I tried to determine the biaxial strain in the (0001) plane at which BaTiO3 (R3m) reaches a band gap of 4.157 eV, allowing a deviation of 0.030 eV. All runs were done with PBE0 in PySCF. The crystal structures used here had already been relaxed with PBEsol. Runs were possible only at -3, -1.5, 0, +1.5 and +3 %, so I had to choose from these values.

For a starting point I chose -1.5 %. This gave 4.339 eV.

With the value too high and only one point so far, I needed a second run to see the trend. At 0 % I got 4.493 eV.

Using the last two runs for a linear estimate, I expected the target at roughly -3.3 %. At -3 %, the closest setting I had, the result was 4.170 eV.

That is close enough to the target of 4.157 eV, and the search ended after three runs.